Which biaxial strain in the (001) plane brings the band gap of Si5GeN8 (Pm) to 3.676 eV? We accept anything within 0.020 eV. To find out, we run LDA in CP2K 2026.2. The atoms were not relaxed in these runs. That step had been done before, with PBEsol. There are runs at 0, +0.75, +1.5 and +2.25 %. Those are the only settings we can use.

At 0 %, the first run gives 3.971 eV. With the extreme setting yielding an excessive value in the first run, the remaining candidates all lie on a single side. The subsequent calculation at +1.5 % returns 3.674 eV. That is close enough to the target. The search took two runs.